Which of the films with (110) faces has the wanted surface energy

The task: among 11 films with (110) faces, find one with a surface energy of 2.6 J/m², within 0.1 J/m². Each candidate is calculated in turn with LDA in CP2K.

Below is the mean nearest-neighbour distance of each candidate, taken from earlier calculations.

| candidate | crystal structure | film | mean nearest-neighbour distance (Å) |
|---|---|---|---|
| MgSc(110) | CsCl type | 5.0 Å | 2.974 |
| AlSb(110) | Cmcm | 8.4 Å | 2.703 |
| MoSi2(110) | I4/mmm | 4.6 Å | 2.497 |
| PbS(110) | rock salt | 10.4 Å | 2.792 |
| PbSnS2(110) | P4/mmm | 5.9 Å | 2.559 |
| GaP(110) | zinc blende | 7.7 Å | 2.316 |
| In2SbAs(110) | I-42d | 13.4 Å | 2.657 |
| MgO(110) | rock salt | 8.8 Å | 2.034 |
| ZrAlC2(110) | P4/mmm | 9.1 Å | 2.146 |
| CoSi2(110) | fluorite | 9.4 Å | 2.270 |
| Al4Cu(110) | I4/mmm | 6.0 Å | 2.628 |

Among films with (110) faces, a larger mean nearest-neighbour distance mostly goes with a lower surface energy. Earlier results show this. We use it to pick the next candidate.

1. The first candidate is AlSb(110). Its surface energy comes out at 0.5 J/m².
2. This falls short. A smaller mean nearest-neighbour distance should help, so MgO(110) is tried. Its mean nearest-neighbour distance is 2.034 Å, its result 2.6 J/m².

It meets the tolerance. This crystal is the answer, found after two runs.